**Finding the biaxial strain in the (001) plane that gives BaSrRu2O6 (Imm2) a desired mean nearest-neighbour distance**

The question here is at which biaxial strain in the (001) plane the mean nearest-neighbour distance of BaSrRu2O6 (Imm2) reaches 2.120 Å, within 0.001 Å. Calculations with MACE-MPA-0 in MACE 0.3.16 are used to answer it. Calculations are available only at the following settings: -2.4, -1.6, -0.8 and 0 %.

Starting at 0 %, the result is 2.135 Å. The value so far is too high. Since stretching a crystal usually moves its atoms apart, the next setting to try is −0.8 %, which gives 2.130 Å. Drawing a straight line through the two most recent results, the target lies at roughly −2.40 %. At the nearest setting, −2.4 %, the result is 2.119 Å. That is close enough to the target of 2.120 Å, and the search stops.